The aim is to find, among 13 crystals of space group P3m1, a crystal whose lattice thermal conductivity at 300 K is 15.32 W/(m K), to within 2.00 W/(m K). Candidates are calculated one after the other using PBEsol in VASP 6.6.1. From earlier calculations, the candidates have the following values of transverse speed of sound.

```
candidate    transverse speed of sound (km/s)
Al2GaSb3                                2.522
Cd2HgSe3                                1.510
GaInP2                                  2.955
Al3Ga2InSb6                             2.321
Al2SbP                                  3.122
Al3AsP2                                 3.921
B2PN                                    7.744
Al3Ga3Sb5As                             2.494
ScAl5N6                                 5.146
MgZn2O3                                 2.982
Mg2SeS                                  2.426
Al3GaIn2Sb6                             2.235
GaAlSb2                                 2.444
```

As a guide, earlier results show that crystals of space group P3m1 with a higher transverse speed of sound mostly have a higher lattice thermal conductivity at 300 K. Starting with Al3Ga2InSb6, the calculation gives 12.49 W/(m K). The value falls short, so the search turns to Al3Ga3Sb5As, whose transverse speed of sound is higher at 2.494 km/s. Its result is 19.22 W/(m K). Too high. Moving to a lower transverse speed of sound, the next choice is Mg2SeS (2.426 km/s), which yields 14.15 W/(m K). So this is the crystal in question, and the search stops after three runs.